# Finding the biaxial strain in the (001) plane that gives ThO2 (fluorite) a target in-plane stress

For ThO2 (fluorite), we search for the biaxial strain in the (001) plane that gives an in-plane stress of 4.2 GPa within 0.8 GPa, using r2SCAN in the unnamed plane-wave code. Runs exist only at the following settings: -2, -1, +1 and +2 %.

The first run, at +2 %, gives 8.0 GPa. So far the result is too high. Because more stretching needs more tensile stress, the next run uses +1 % and obtains 4.1 GPa.

At +1 %, with 4.1 GPa, the search reaches its target of 4.2 GPa. It takes two runs. Interpolating the results, we estimate that exactly 4.2 GPa occurs at about +1.03 %.